The question is at which strain along [001] under uniaxial stress the volume per atom of Cs2PbO3 (Cmc2_1) reaches 22.767 Å³, within 0.020 Å³. This is answered by calculations with PET-MAD-S 1.6 in UPET 0.3.1. Only a fixed set of settings can be used for the runs, namely -1, 0, +1 and +2 %.

A first calculation was made at 0 %, giving 22.650 Å³. The value so far is too low. Since stretching a crystal usually gives it more volume, the next run uses +2 %, which gives 22.892 Å³.

A linear estimate from the last two runs puts the target at about +1.0 %. The closest setting available, +1 %, was used and gives 22.772 Å³. This falls within the tolerance, so the search is complete after three runs.